For RbPbI2Br (Pmmm), the pressure is varied until the density reaches 6.29 g/cm³ within 0.07 g/cm³. Each run is a PBEsol calculation in VASP. At present, the runs are limited to 0, 2, 4 and 8 GPa.

The search opens with a run at 0 GPa, which gives 4.83 g/cm³. So far the result is too low, and pressure raises the density. This points to 2 GPa as the next setting. It gives 5.34 g/cm³. A straight line through the last two runs reaches the target at about 5.7 GPa. The nearest available setting is 4 GPa, which gives 5.72 g/cm³. Drawing a straight line through the last two results puts the target near 7.0 GPa. The closest setting on offer, 8 GPa, gives 6.32 g/cm³. That result is close enough to 6.29 g/cm³, and the search stops after four runs.